Using PET-OMat-S in UPET 0.3.1, we calculate the volume per atom of Hf2TiVO8 (Pmm2) at several settings of the strain along [010] under uniaxial stress, looking for the one that gives 12.830 Å³ within 0.009 Å³. Runs are available at -1.6, -0.8, 0, +0.8 and +1.6 % and at no other settings.

Our starting point is 0 %, which gives 12.910 Å³. The result is too high, and stretching a crystal usually gives it more volume. Following that, we choose −0.8 % for the next run and obtain 12.867 Å³. A linear estimate from the last two runs points to about −1.49 %. The nearest setting available is −1.6 %, and there the result is 12.831 Å³. That is within the tolerance, and no further runs are needed.

The table below lists every run described above, in the order in which it was made.

```
strain (%)  volume per atom (Å³)
0                         12.910
−0.8                      12.867
−1.6                      12.831
```